Goal: find the biaxial strain in the (001) plane that gives TaNbV2N4 (Pmm2) a volume per atom of 10.332 Å³, to within 0.020 Å³. Method: PET-OMat-S in UPET 0.3.1. Runs are possible only at 0, +1, +2 and +3 %.

At 0 %, the first run gives 9.895 Å³. The value so far is too low. Since stretching a crystal usually gives it more volume, the next setting is +2 %. It gives 10.185 Å³. A straight line through the last two runs reaches the target at about +3.0 %. The nearest available setting is +3 %. It gives 10.332 Å³. The result lies within the tolerance, so the search is over.